B2PN (P-4m2): setting the volume per atom by biaxial strain in the (001) plane

Sought here is the biaxial strain in the (001) plane that gives B2PN (P-4m2) a volume per atom of 8.91 Å³ within 0.02 Å³. The values come from PBEsol in VASP 6.6.1. At settings other than 0, +0.8, +1.6 and +2.4 %, no runs can be done.

At 0 %, the first run gives 8.61 Å³. The value so far is too low. Since stretching a crystal usually gives it more volume, the next run moves to +1.6 %, which gives 8.82 Å³. Following a straight line through the last two runs leads to about +2.29 %. At +2.4 %, nearest to that, the result is 8.92 Å³. This falls within the tolerance, so the search for 8.91 Å³ ends with three runs.